Finding a target transverse speed of sound among crystals that contain aluminium

The question here is which of 15 crystals that contain aluminium reaches a transverse speed of sound of 2.2 km/s, within 0.1 km/s. Candidates are calculated one after the other with GFN1-xTB, using tblite. Previous calculations provide the volume per atom of each candidate. They are summarised in the table below.

\begin{tabular}{lr}
\hline
candidate & volume per atom (Å³) \\
\hline
Al5As2P3 (R3m) & 21.49 \\
AlGa2As2P (P1) & 22.78 \\
Al3Ga2InAs3P3 (P1) & 22.65 \\
Al4SbAsP2 (R3m) & 22.18 \\
Al3GaAs2P2 (Pm) & 21.78 \\
ScAlGa2In4N8 (C2) & 13.56 \\
Al2Ga2InP5 (Cm) & 22.56 \\
Al3Ga3AsP5 (P1) & 21.99 \\
Al4As3N (Pmm2) & 18.64 \\
AlGa4InAs6 (P3m1) & 23.71 \\
AlGa2As2P (I-4m2) & 22.67 \\
Al2In2AsP3 (Cmm2) & 23.70 \\
Al4AsP3 (Pm-3m) & 16.95 \\
Al5GaAs5P (Cm) & 21.92 \\
Al7As2P3N2 (Imm2) & 18.47 \\
\hline
\end{tabular}

Among crystals that contain aluminium, earlier results suggest that the transverse speed of sound mostly falls as the volume per atom rises. The search uses this to choose the next candidate. First, Al2In2AsP3 is calculated. Its transverse speed of sound is 2.4 km/s. That is above the target. The next candidate therefore has a larger volume per atom: AlGa4InAs6, at 23.71 Å³, which gives 2.3 km/s. This crystal meets the target of 2.2 km/s, which ends the search.